## Finding the strain along [0001] under uniaxial stress that gives CdSnAsP (R3m) a chosen mean nearest-neighbour distance

The question: at which strain along [0001] under uniaxial stress does the mean nearest-neighbour distance of CdSnAsP (R3m) reach 2.5546 Å, within 0.0009 Å? Calculations with PBEsol in VASP 6.6.1 answer it. Runs are available only at -2.4, -1.6, -0.8 and 0 %.

The first run, at -2.4 %, gives 2.5525 Å. So far the value is too low. We know that stretching a crystal usually moves its atoms apart. The search therefore moves to -1.6 %. The result is 2.5570 Å. Consider the neighbours -2.4 % and -1.6 %. One result lies below 2.5546 Å, the other above. Both lie outside the tolerance. The closer of the two is -2.4 %, at 2.5525 Å. Drawing a straight line between them gives about -2.03 % for the target.